At which strain along [0001] under uniaxial stress does MgSiO3 (R3c) reach a minimum direct gap of 4.7 eV, within 0.1 eV? PBEsol calculations in CP2K answer this. The available settings are -3, -1.5, 0, +1.5 and +3 %, and no others.

The first run, at 0 %, gives 5.2 eV. Too high, and one run shows no direction, so a second run follows at -1.5 %: 5.3 eV. Wrong direction, so the next run goes to the other side, at +1.5 %: 5.0 eV. Drawing a straight line through the last two results gives roughly +4.5 %. The closest setting, +3 %, yields 4.8 eV. The target of 4.7 eV is met within the tolerance, and the search stops here.